### Tuning the minimum direct gap of GaAgTeSe (P3m1) by thickness of a film with (11-20) faces

Goal: a minimum direct gap of 1.74 eV for GaAgTeSe (P3m1), within 0.04 eV, by choice of thickness of a film with (11-20) faces. The runs are done with PBEsol in VASP. The choice of settings is limited to 3.8, 5.8, 7.7 and 9.6 Å.

The search begins at 9.6 Å, with a result of 0.86 eV.

The first result, taken at an end of the range, was too low. This leaves only one direction open. Running with 7.7 Å gives 1.19 eV.

Still on the same side of the target, we go on to 5.8 Å. This gives 1.24 eV.

The last step went the right way but not far enough. The next run, at 3.8 Å, gives 1.73 eV.

The value is close enough to the target, so the search ends after four runs.